Choice of the pressure for a prescribed mean nearest-neighbour distance of ZnSe (zinc blende)

Objective: the pressure at which ZnSe (zinc blende) has a mean nearest-neighbour distance of 2.419 Å, to within 0.002 Å. Method: PBEsol as implemented in VASP. Calculations are available only at the following settings: 0, 1, 2 and 4 GPa.

Starting at 0 GPa, the calculation returns 2.441 Å.

It is known that pressure usually brings the atoms closer together. As the value so far is too high, the search moves to 1 GPa, which gives 2.429 Å.

The linear estimate is 1.8 GPa. The nearest setting, 2 GPa, is calculated next and gives 2.418 Å.

This meets the target of 2.419 Å within tolerance, and the search stops.

The complete run sequence, in order of execution, is given below.

```
pressure (GPa)  mean nearest-neighbour distance (Å)
0                                             2.441
1                                             2.429
2                                             2.418
```